Target: electron affinity = 1.82 eV ± 0.10 eV. Candidates: 11 films with (11-20) faces. Method: PBE+D3(BJ) in GPAW 26.7.0, one candidate per run. Crystal structures were relaxed beforehand with PBEsol.

The band gap of each candidate is known from earlier calculations and is listed below.

| candidate | crystal structure | film | band gap (eV) |
|---|---|---|---|
| GaInN2(11-20) | P3m1 | 6.7 Å | 0.958 |
| InBP2(11-20) | R3m | 3.6 Å | 1.204 |
| Ga2PN(11-20) | P3m1 | 5.3 Å | 1.081 |
| SnC(11-20) | wurtzite | 5.3 Å, H-capped | 3.131 |
| LuCuS2(11-20) | P3m1 | 7.6 Å | 1.725 |
| RbKCl2(11-20) | R-3m | 9.0 Å | 4.353 |
| SiGe2Sn(11-20) | R3m | 4.1 Å, H-capped | 1.981 |
| Al3GaO6(11-20) | R-3 | 7.3 Å | 3.004 |
| ZnHgSe2(11-20) | P3m1 | 8.3 Å | 1.311 |
| Cd2SeS(11-20) | P3m1 | 4.2 Å | 2.462 |
| Al2GaAs2P(11-20) | P3m1 | 4.0 Å | 1.887 |

The choice is guided by earlier results for films with (11-20) faces, in which a larger band gap was mostly accompanied by a smaller electron affinity.

The first run, on SiGe2Sn(11-20), yields 2.88 eV. The result exceeds the target. The next candidate has a larger band gap: Al3GaO6(11-20) (3.004 eV), giving 4.30 eV. The result for Al3GaO6(11-20) moved away from the target, contrary to the rule of thumb, so the band gap does not determine the outcome alone. The search continues. Since the value lies above the target, RbKCl2(11-20) is chosen for its larger band gap of 4.353 eV. It yields 1.40 eV. Since the value lies below the target, SnC(11-20) is chosen for its smaller band gap of 3.131 eV. It yields 1.81 eV. This is the crystal sought. The search is complete after four runs.